**Search over strain along [0001] under uniaxial stress for the target density of BN (wurtzite)**

The aim here is to find the strain along [0001] under uniaxial stress at which BN (wurtzite) has a density of 3.54 g/cm³, to within 0.01 g/cm³. The runs were done with PBE in CP2K. Bear in mind that we can only look at -3, -1.5, 0, +1.5 and +3 %, since those are the settings for which runs can be done here.

The search begins at −1.5 %, which gives 3.49 g/cm³.

The value so far is too low. Since stretching a crystal usually lowers its density, the next setting to try is −3 %, which gives 3.54 g/cm³. The search is finished: the result lies within the tolerance, reached in two runs.